Finding the share of Ni replaced by Fe that gives MnCoNi6 (P4/mmm) a chosen density

Sought: the share of Ni replaced by Fe at which MnCoNi6 (P4/mmm) has a density of 8.67 g/cm³, within 0.02 g/cm³. Calculations with PET-OMat-S in UPET 0.3.1. The available settings are limited to 0, 16.7, 50 and 83.3 %.

At 0 % the value is 8.74 g/cm³.

The first run used the extreme setting, and its value was too high, so only settings on one side remain. Next is 16.7 %, giving 8.67 g/cm³. That matches 8.67 g/cm³ within tolerance, and the search stops here, after two runs.